Looking for the pressure that puts the lattice parameter c of Al2SbP (P3m1) at 6.741 Å to within 0.003 Å, using PBEsol calculations in VASP. The available settings are limited to 0, 0.5, 1 and 2 GPa, and the answer must be sought among these.

Run 1 at 0 GPa gives 6.773 Å. The value so far is too high. Since pressure usually shortens the lattice parameters, the next run uses 0.5 GPa, which gives 6.757 Å. A straight line through the last two runs hits the target at about 1.00 GPa. The nearest available setting is 1 GPa, which gives 6.742 Å. That matches 6.741 Å within the tolerance. Search finished.

Here are all the runs from above, in the order they were made:

| pressure (GPa) | c (Å) |
|---|---|
| 0 | 6.773 |
| 0.5 | 6.757 |
| 1 | 6.742 |